Calculations with PET-MAD-S 1.6 in UPET serve to find the pressure that brings the volume per atom of Sc2AlIn3N6 (Pmm2) to 11.36 Å³, to within 0.02 Å³. Calculations are available only at 0, 2, 4 and 8 GPa, so the answer must be chosen from these settings.

Starting at 0 GPa gives 11.47 Å³. Because pressure lowers the volume per atom, a value that is too high calls for a move to 2 GPa. That setting gives 11.36 Å³. The result is within the tolerance, which ends the search after two runs.